Selection of a crystal with a target formation energy from crystals that contain tungsten

Among 10 crystals that contain tungsten, a crystal is sought whose formation energy equals −0.329 eV/atom to within 0.040 eV/atom. Candidates are calculated one after the other with LDA in SIESTA. Earlier calculations provide the mean nearest-neighbour distance for each candidate, as given in the following table.

```
candidate,structure,mean nearest-neighbour distance (Å)
NbWTe2S2,P3m1,2.539
Ru3W,Pmmm,2.662
WMoTe4,Pm,2.735
HfTiW2Mo2,Imm2,2.757
W2SiC,R-3m,2.253
ZrWO5,Pm,1.886
ReWTe2S2,P-6m2,2.565
TaW2CN2,Amm2,2.170
WMo3Te8,Imm2,2.718
NbW,Cmmm,2.755
```

For crystals that contain tungsten, earlier results indicate that the formation energy is mostly higher where the mean nearest-neighbour distance is larger. The choice of the next candidate follows this.

1. The first crystal calculated is NbW, with the result −0.058 eV/atom.
2. This is too high, so a crystal with a smaller mean nearest-neighbour distance is taken next: Ru3W, whose mean nearest-neighbour distance is 2.662 Å. It gives 0.071 eV/atom.
3. The result for Ru3W moved away from the target, contrary to the rule of thumb, so the mean nearest-neighbour distance is evidently not the only factor. The search continues. With the value too high, NbWTe2S2 is chosen next for its smaller mean nearest-neighbour distance of 2.539 Å. Its result is −0.668 eV/atom.
4. A straight line through the last two results puts the target at a mean nearest-neighbour distance of about 2.595 Å. Of the remaining candidates, ReWTe2S2 comes nearest (2.565 Å), and it gives −0.339 eV/atom.

The search is complete, since this crystal meets the target, −0.329 eV/atom.